**Band gap of WS2 (R3m) as a function of number of layers**

Target: a band gap of 1.4 eV for WS2 (R3m), within 0.1 eV. Setting varied: number of layers. Method: PBE in GPAW 26.7.0. The structures used here were first relaxed with PBE+D3(BJ). The tabulated values were then calculated on those fixed structures. Keep in mind that the calculations are available at 1, 2, 3 and 4 layers and at no other settings.

At 1 layer, the result is 1.9 eV. Starting from an extreme setting, the first result was too high. Settings on that side are exhausted by definition, so we move inward to 3 layers. The result there is 1.1 eV. Between 1 layer and 3 layers the value crosses the target, so we run at 2 layers and get 1.4 eV. This is acceptably close to the target of 1.4 eV, so the search is complete.